We have 9 crystals that contain indium and want one whose band gap is 1.71 eV, give or take 0.07 eV. The band gap is calculated with the unnamed plane-wave code at the HSE03 level, one crystal at a time. Note for beginners: the structures were not relaxed with the same method. That step was done beforehand with PBE+D3(BJ). The following table gives the mean atomic mass of each candidate. These values are already known.

```
candidate,mean atomic mass (u)
GaInS2 (P-6m2),62.2
In3SbTe3Se3 (Pm),108.6
InCuBr4 (P2/m),83.0
InSb3Te2Se3S (Cm),100.4
InCuCl4 (P2/m),53.4
GaInTe2 (P6_3mc),109.9
InS (C2/m),73.4
In2SeS2 (P-3m1),74.5
In4TeSeS2 (P3m1),91.2
```

In earlier results for crystals that contain indium, the mean atomic mass and the band gap mostly move in opposite directions, with a higher mean atomic mass going with a smaller band gap. This tells us which candidate to pick.

1. Our first calculation is for In4TeSeS2, and it gives 0.74 eV.
2. That falls short of the target, so we choose a candidate with a lower mean atomic mass, namely GaInS2 at 62.2 u. The calculation gives 1.73 eV.

That is within the tolerance. GaInS2 has the required value, 1.73 eV, found in two runs.